# The share of B replaced by Al at which BN (P-6m2) reaches a chosen volume per atom

For BN (P-6m2), the volume per atom is to be brought to 9.22 Å³, within 0.20 Å³, by choosing the share of B replaced by Al. Calculations with rVV10 in the unnamed plane-wave code at different settings settle the question. Here the available settings are 0, 16.7, 50, 83.3 and 100 %, and results exist for no others.

Starting at 100 %, the result is 12.87 Å³. We started at one end of the available settings, and the value there is too high. Only the settings on the opposite side can help, so the next run uses 50 % and yields 11.21 Å³. The direction was right, but the step was too small. Going on to 16.7 % yields 9.85 Å³. On a straight line through the last two points, the target lies at about 1 %. The closest setting we can use is 0 %, and there the result is 9.09 Å³. The result agrees with 9.22 Å³ to within the tolerance, and no further runs are needed.